The aim is to find, among 9 crystals of space group I-4m2 that contain nitrogen, one whose Young's modulus comes to 298.38 GPa, within 6.00 GPa. I ran r2SCAN in VASP 6.6.1 for one candidate at a time.

Here are the candidates with their mean nearest-neighbour distance, as found in earlier calculations:

| candidate | mean nearest-neighbour distance (Å) |
|---|---|
| AlIn2N3 | 2.04 |
| In3As2N | 2.44 |
| ScAl2N3 | 1.94 |
| Al3P2N | 2.16 |
| Al3As2N | 2.21 |
| Ga3As2N | 2.25 |
| GaB2PN2 | 1.78 |
| AlGa2N3 | 1.92 |
| Al4GaAs3N2 | 2.21 |

Among crystals of space group I-4m2 that contain nitrogen, the earlier calculations mostly pair a larger mean nearest-neighbour distance with a lower Young's modulus. I applied this rule only to crystals of space group I-4m2 that contain nitrogen when choosing the next candidate.

The search began with Ga3As2N, which gave a Young's modulus of 133.14 GPa. Too low. I picked AlGa2N3 next, with a smaller mean nearest-neighbour distance of 1.92 Å, and obtained 295.46 GPa. That matches the target of 298.38 GPa within the tolerance, which makes this crystal the one sought. The search took two runs.